The question here is at which pressure the band gap of La2O3 (P-3m1) reaches 6.41 eV, within 0.01 eV. I answer it with calculations using PBE0@PBE in GPAW. The structures used here come from earlier relaxations with PBEsol. Runs are possible only at the following settings: 0, 3, 6 and 9 GPa.

Starting at 0 GPa, the calculation gives 6.47 eV. The value from the first run, taken at an end of the range, was too high. The settings left to try all lie on the same side of it. Of these, 3 GPa is next, with a result of 6.44 eV.

From the last two runs, a linear estimate gives 6.0 GPa. The closest setting available is 6 GPa, and it gives 6.41 eV. With 6.41 eV at 6 GPa, the target of 6.41 eV is met. The search used three runs.

Below is the full list of these runs, in the order in which they were run.

| pressure (GPa) | band gap (eV) |
|---|---|
| 0 | 6.47 |
| 3 | 6.44 |
| 6 | 6.41 |